Calculations with PET-OMAD-S+D3(BJ) in UPET are used to find, among 13 crystals that contain nitrogen, one whose shear modulus is 78.1 GPa within 5.0 GPa. Candidates are taken one at a time.

Values of the formation energy for all candidates, obtained in earlier calculations, are collected in the table below.

| candidate | formation energy (eV/atom) |
|---|---|
| Hf2SiN4 (I-42d) | −1.590 |
| YScInN3 (Imm2) | −1.350 |
| Ti3Si3N8 (P-6) | −1.295 |
| YGaN2 (Pmc2_1) | −1.108 |
| YSc2N3 (I4/mmm) | −2.095 |
| ScGa2In3N6 (C2/m) | −0.393 |
| YSc4N5 (Immm) | −2.151 |
| Al2Ga3InN6 (Cm) | −0.832 |
| AlGaInN3 (P2_1) | −0.766 |
| MgSnN2 (R3m) | −0.428 |
| Zn3AlGaN4 (Cc) | −0.363 |
| Al3In5P4N4 (P3m1) | −0.186 |
| Al2Ga4PN5 (C2) | −0.716 |

The choice is guided by earlier results for crystals that contain nitrogen: within that group, those with a higher formation energy mostly show a lower shear modulus.

1. Beginning with AlGaInN3, the result is 86.2 GPa.
2. This is too high, so the next candidate has a higher formation energy: Al2Ga4PN5, with −0.716 eV/atom. It gives 83.7 GPa.
3. The value is too high. A crystal with a higher formation energy is taken next, MgSnN2 (−0.428 eV/atom), and gives 56.3 GPa.

The search ends here without a result. By the rule applied and the data gathered, the formation energy of the wanted crystal ought to lie between −0.716 eV/atom and −0.428 eV/atom. No remaining candidate has a value in this window. The closest approach was 83.7 GPa, for Al2Ga4PN5.